**Searching among crystals that contain zinc for a given minimum direct gap**

This section searches 8 crystals that contain zinc for a crystal with a minimum direct gap of 1.12 eV, to within 0.05 eV. Each candidate in turn is calculated in CP2K 2026.2 with optB88-vdW. For the structures themselves, a prior relaxation with PBE was used.

As a guide, the known mean atomic mass of each candidate is collected in the table that follows.

| candidate | structure | mean atomic mass (u) |
|---|---|---|
| ZnGeN2 | Pna2_1 | 41.51 |
| LuZnAlC2 | P-4m2 | 58.27 |
| Zn2GeSnO6 | R3 | 41.81 |
| ZnAg2SiSe4 | I-4 | 78.14 |
| Zn4Cd4SeS7 | P3m1 | 63.41 |
| TiZnO3 | R3c | 32.25 |
| MgZn5O6 | P31m | 37.27 |
| Ba2ZnMoO6 | Fm-3m | 53.20 |

Among crystals that contain zinc, a higher mean atomic mass has mostly gone together with a smaller minimum direct gap in earlier results, and the search makes use of this.

Calculated first, Ba2ZnMoO6 has a minimum direct gap of 2.35 eV.

The result lies above the target. The next candidate therefore has a higher mean atomic mass, namely ZnAg2SiSe4 at 78.14 u, and gives 0.76 eV.

With the last value too low, Zn4Cd4SeS7 is taken next, as its mean atomic mass (63.41 u) is lower. The calculation yields 1.03 eV.

A linear estimate from the two latest results places the target near a mean atomic mass of 58.50 u. Among the remaining candidates, LuZnAlC2 (58.27 u) is closest, and its result is 1.10 eV.

That matches the target of 1.12 eV within the tolerance, so this is the crystal that was looked for.